This study identifies, by calculation, the strain along [110] under uniaxial stress required for the minimum optical phonon frequency of GeO2 (rutile) to equal 161.23 cm⁻¹ within 0.50 cm⁻¹. All runs use r2SCAN as implemented in the unnamed plane-wave code. No settings other than -2, -1, 0, +1 and +2 % were included in the calculations.

The first calculation, at +1 %, gives 168.80 cm⁻¹.

With the result too high and only one point available, the trend cannot be inferred, so we also calculate at -1 %, obtaining 164.03 cm⁻¹.

A linear estimate based on the last two runs places the target near -2.2 %. The closest setting available is -2 %, which yields 161.26 cm⁻¹.

The result agrees with 161.23 cm⁻¹ to within the tolerance, so the search ends here, after three runs in total.